### Tuning the density of Si2GeO6 (C2) by strain along [001] under uniaxial stress

We searched for the strain along [001] under uniaxial stress that brings the density of Si2GeO6 (C2) to 2.985 g/cm³ within 0.004 g/cm³, calculating each setting with rigid-ion Morse in LAMMPS 22 Jul 2025. The available runs are restricted to -1.6, -0.8, 0, +0.8 and +1.6 %, and intermediate settings were not computed.

The first run, at +1.6 %, gives 2.975 g/cm³. Given that stretching a crystal usually lowers its density, a value that is too low points toward 0 %, and the run there gave 3.019 g/cm³.

With the target between the values at 0 % and +1.6 %, we tried +0.8 %, between the two, which yields 2.997 g/cm³. The neighbouring settings +0.8 % and +1.6 % bracket the target of 2.985 g/cm³, but both results fall outside the tolerance, and the search stops without a match. The nearest result is 2.975 g/cm³ at +1.6 %. Joining the two results by a straight line gives about +1.24 % for the target.